The task is to find which of 16 crystals of space group Pm-3n has a minimum optical phonon frequency of 67.60 cm⁻¹, within 4.00 cm⁻¹. The minimum optical phonon frequency is calculated for one candidate at a time with PET-OMat-S in UPET 0.3.1. For each candidate, the mean nearest-neighbour distance is already known from earlier calculations:

```
candidate  mean nearest-neighbour distance (Å)
V3As                                    2.4352
TiGe3                                   2.6547
V3Cu                                    2.4210
AlMo3                                   2.5533
AgMo3                                   2.5955
TiMo3                                   2.5958
Ta3Ga                                   2.6759
V3Si                                    2.4202
Nb3Pt                                   2.6766
Zr3Au                                   2.8476
Mo3Si                                   2.5243
V3Al                                    2.4745
CoMo3                                   2.5101
Nb3Au                                   2.6989
Ti3Cu                                   2.5695
Nb3Co                                   2.6208
```

Among crystals of space group Pm-3n, a larger mean nearest-neighbour distance mostly goes with a lower minimum optical phonon frequency, according to earlier results. This guides the choice of candidates. Calculation of TiMo3 comes first and gives 118.69 cm⁻¹. Too high. The next candidate, Nb3Au, has a larger mean nearest-neighbour distance of 2.6989 Å and gives 65.62 cm⁻¹. The target is met by Nb3Au, at 65.62 cm⁻¹, after two runs.